## Target shear modulus among crystals that contain scandium

We look among 13 crystals that contain scandium for a shear modulus of 107.70 GPa within 5.00 GPa, calculating one candidate after another with PET-MAD-S 1.6 in UPET 0.3.1. The table lists the mean nearest-neighbour distance of every candidate, as known from earlier calculations.

| candidate | mean nearest-neighbour distance (Å) |
|---|---|
| LiSc (CsCl type) | 3.02 |
| YSc5N6 (P2/m) | 2.24 |
| YSc2N3 (P4/mmm) | 2.25 |
| Sc3PbC (Pm-3m) | 2.46 |
| Sc6VTe2 (P-62m) | 2.86 |
| ThSc3 (Cu3Au type) | 3.35 |
| BaScGeF (P4/nmm) | 2.71 |
| ThSc3As4 (Pm-3m) | 2.84 |
| Sc3CuRu2 (P-3m1) | 2.76 |
| ScAl2GaN4 (P4mm) | 2.00 |
| Sc2AlGaN4 (Imm2) | 2.08 |
| Sc8TeSe7 (C2/m) | 2.72 |
| YSc2In2N5 (R3m) | 2.30 |

The choice is guided by earlier results for crystals that contain scandium: a larger mean nearest-neighbour distance mostly means a lower shear modulus.

The first run, for LiSc, gives 22.28 GPa. Below the target, so a smaller mean nearest-neighbour distance is needed: Sc3PbC, at 2.46 Å, gives 68.83 GPa. Too low. Next is YSc5N6, whose mean nearest-neighbour distance is smaller (2.24 Å). Result: 155.03 GPa. Linear estimate from the last two results: mean nearest-neighbour distance about 2.36 Å. Closest remaining: YSc2In2N5 at 2.30 Å, result 109.40 GPa. The result meets 107.70 GPa within the tolerance, and this crystal is the one looked for.